The question is which of 8 crystals of space group Immm reaches a density of states near the Fermi level of 0.429 states/eV per atom to within 0.020 states/eV per atom. Candidates are calculated one after another with PBEsol in VASP 6.6.1. The crystal structures had been relaxed beforehand with r2SCAN. Known mean atomic mass of the candidates:

```
candidate	mean atomic mass (u)
GaIn2Se3	89.38
Ta3NbSiC3	87.48
NbV3SiC3	38.73
TaNb2N3	68.13
GaIn2S3	65.92
GaIn2Te3	113.69
NbMo3SiC3	55.61
HfTa4C5	96.23
```

Among crystals of space group Immm, earlier calculations indicate that a higher mean atomic mass usually goes with a lower density of states near the Fermi level, and the search is guided accordingly.

Candidate 1: TaNb2N3. Result: 0.464 states/eV per atom.

Since the value lies above the target, Ta3NbSiC3 is chosen for its higher mean atomic mass of 87.48 u. Its result is 0.446 states/eV per atom.

That identifies the crystal in question, and the search stops here.